Which of the crystals that contain cobalt has the wanted mean nearest-neighbour distance

The task is to find, among 12 crystals that contain cobalt, one with a mean nearest-neighbour distance of 2.428 Å, to within 0.020 Å. Each candidate is calculated separately with PBEsol in VASP 6.6.1. The mean atomic mass of each candidate is already known and is listed in the table below.

```
candidate                 mean atomic mass (u)
Co6HgSn (R-3m)                           84.11
Co2Cu3AgSn2 (R3m)                        81.72
GaFe3Co4 (P4/mmm)                        59.12
MnCoSi (Pnma)                            47.32
MnCo2Pb (Heusler)                        95.00
KCoF3 (cubic perovskite)                 31.01
Fe4CoNi3 (P4mm)                          57.30
CoCu3Pd4O8 (R-3m)                        50.20
AlCo3 (Pmmn)                             50.95
AlCo2Ni (I4/mmm)                         50.89
CoPt (NiAs type)                        127.01
CoNi6Sn (P4/mmm)                         66.23
```

Earlier data on crystals that contain cobalt show a tendency that helps here. Those with a higher mean atomic mass mostly also have a larger mean nearest-neighbour distance, and the next candidate is chosen accordingly.

The first calculation, for MnCo2Pb, gives a mean nearest-neighbour distance of 2.601 Å. Because this is too high, we try CoNi6Sn, which has a lower mean atomic mass (66.23 u), and obtain 2.473 Å. Joining the last two results by a straight line, the target falls at a mean atomic mass of roughly 56.12 u. Among those left, Fe4CoNi3 with 57.30 u is nearest, and its result is 2.437 Å. This crystal is the one that was looked for, so the search ends here.